### Determination of the biaxial strain in the (001) plane at which MnCo7 (P4/mmm) attains a target net spin moment per atom

The question addressed was at which biaxial strain in the (001) plane the net spin moment per atom of MnCo7 (P4/mmm) attains 1.36 μB, within 0.01 μB. It was answered by PBE calculations performed with FLEUR. The crystal structures had been relaxed beforehand with PBEsol. Only the settings -2.4, -1.2, 0, +1.2 and +2.4 % can be used for the runs.

Initially, +1.2 % was used, and 1.44 μB was obtained.

With the value above the target and only one run available, a second point was required. At 0 %, 1.40 μB was obtained.

A straight line through the last two runs reaches the target at about -1.2 %. The nearest available setting, -1.2 %, was used next and gave 1.37 μB.

The target of 1.36 μB is thus met within the tolerance, and the search is ended after three runs.